The question is which pressure brings the lattice parameter b of In3Cu5O4 (Pm) to 6.32 Å, within 0.03 Å. Calculations with PBEsol in VASP answer it. Runs are possible only at 0, 2, 4, 6 and 8 GPa.

At 6 GPa, the first result is 6.05 Å. So far the result is too low. Since pressure usually shortens the lattice parameters, the next setting is 2 GPa. It gave 6.34 Å. The value falls inside the tolerance. The search took two runs in all.